Finding the pressure that gives BaCaZr2O6 (P4/mmm) a chosen lattice parameter a

The question for BaCaZr2O6 (P4/mmm) is at which pressure its lattice parameter a reaches 4.1791 Å, within 0.0040 Å. We answer it with PET-OMat-S calculations in UPET 0.3.1. We cannot choose the setting freely, because runs are possible only at 0, 2, 4 and 8 GPa.

At 0 GPa, the starting point, the result is 4.1856 Å.

Our current result is too high. We know from physics that pressure usually shortens the lattice parameters. This points to 2 GPa as the next setting, and the calculation gives 4.1678 Å.

Since 0 GPa and 2 GPa are adjacent settings and the target of 4.1791 Å lies between their results, the search cannot be refined any further. Neither result is within the tolerance. We report 0 GPa as the closer one, with 4.1856 Å. Drawing a straight line between the two results, the target would be reached at about 0.7 GPa.